Calculations with MACE-MPA-0 in MACE 0.3.16 are used to find, among 12 crystals that contain lanthanum, one with a formation energy of -0.937 eV/atom within 0.100 eV/atom. Each calculation treats a single candidate.

The following table lists the candidates together with their volume per atom, taken from earlier calculations.

```
candidate   structure  volume per atom (Å³)
LaCu3S3           R-3                19.107
La2YTi3O9      P4/mmm                12.207
LaCuPb       P6_3/mmc                25.733
La2TaNbO8          P2                14.096
Sr2LaNbO6        Pmm2                18.020
KLaZrHfO6       F-43m                14.272
Sr2LaTaO6      P4/mmm                16.467
LaCdPO           R-3m                20.392
LaAgO2           R-3m                20.041
La2CoNiSe6        R-3                21.592
La2TiZnO6         R-3                12.603
Ca2LaTaO6        I4/m                14.847
```

Earlier results for crystals that contain lanthanum show that those with a larger volume per atom mostly have a higher formation energy. This guides the choice of the next candidate.

1. The search begins with LaCuPb. Its formation energy is -0.411 eV/atom.
2. Too high a result calls for a smaller volume per atom. The candidate La2CoNiSe6, at 21.592 Å³, gives -1.033 eV/atom.

Since this crystal matches the target of -0.937 eV/atom, the search concludes with it.